The aim is to find, among 10 crystals that contain iridium, one with a density of 14.73 g/cm³, within 0.30 g/cm³. Candidates are calculated one by one with SevenNet-l3i5 in SevenNet.

Known mean atomic mass of the candidates:

```
candidate    structure  mean atomic mass (u)
Li4IrRuO6           C2                    35
Co2Ir             Immm                   103
ZrAlIr4          F-43m                   148
Pd2PtIrSi4          Pm                    89
NiPd3Ir2Si3         Pm                    94
FeCo12Ir           R-3                    68
CoIrSiGe          P2_1                    88
KScIrO4           I4mm                    49
Na4IrRuO6           C2                    40
Al3CuIr           P3m1                    67
```

Earlier results for crystals that contain iridium suggest that a higher mean atomic mass usually comes with a higher density. The search uses this. Pd2PtIrSi4 comes first. Its density is 9.85 g/cm³. Below the target. ZrAlIr4 has a higher mean atomic mass, 148 u, and gives 14.69 g/cm³. This crystal meets the target of 14.73 g/cm³, and the search ends after two runs.